Target: a mean nearest-neighbour distance of 2.8926 Å for ScAl (CsCl type), to within 0.0002 Å, by varying the biaxial strain in the (001) plane. Calculations were done with PBEsol in VASP 6.6.1. The settings open to us are limited to -2.4, -1.2, 0, +1.2 and +2.4 %.

At 0 % the result is 2.8977 Å.

The current value is too high. As stretching a crystal usually moves its atoms apart, −1.2 % is the sensible next step, and it gives 2.8933 Å.

That step went the right way but not far enough, so we moved on to −2.4 %, which gives 2.8927 Å.

That meets the tolerance, and the search finishes after three runs.